The maximum zone-centre phonon frequency without LO shift across crystals of the Cu3Au type and the search for a target value

Among 9 crystals of the Cu3Au type, which one reaches a maximum zone-centre phonon frequency without LO shift of 159.8 cm⁻¹, within 4.0 cm⁻¹? We calculate the maximum zone-centre phonon frequency without LO shift with r2SCAN in the unnamed plane-wave code, candidate by candidate.

Earlier calculations give the mean nearest-neighbour distance of each candidate. The table lists these values.

```
candidate  mean nearest-neighbour distance (Å)
PaIr3                                   2.8731
GaAg3                                   2.8816
TaRh3                                   2.7321
EuSn3                                   3.3632
Cu3Pt                                   2.6055
NbRh3                                   2.7337
LaIn3                                   3.3704
VRh3                                    2.6684
AgW3                                    2.8216
```

We know something from earlier results. In crystals of the Cu3Au type, the maximum zone-centre phonon frequency without LO shift is mostly lower when the mean nearest-neighbour distance is larger. The search uses this.

Starting with NbRh3, we obtain 217.9 cm⁻¹.

The last result is too high. So the next candidate has a larger mean nearest-neighbour distance: LaIn3, at 3.3704 Å. It gives 141.5 cm⁻¹.

The last result is too low. So the next candidate has a smaller mean nearest-neighbour distance: EuSn3, at 3.3632 Å. It gives 129.0 cm⁻¹.

The rule of thumb does not hold for EuSn3. Its result moved away from the target. Clearly, the mean nearest-neighbour distance is not the only factor. We are below the target. We pick a crystal with a smaller mean nearest-neighbour distance. That is GaAg3, with 2.8816 Å, and it gives 159.9 cm⁻¹.

This is the crystal we wanted. No further candidates are needed.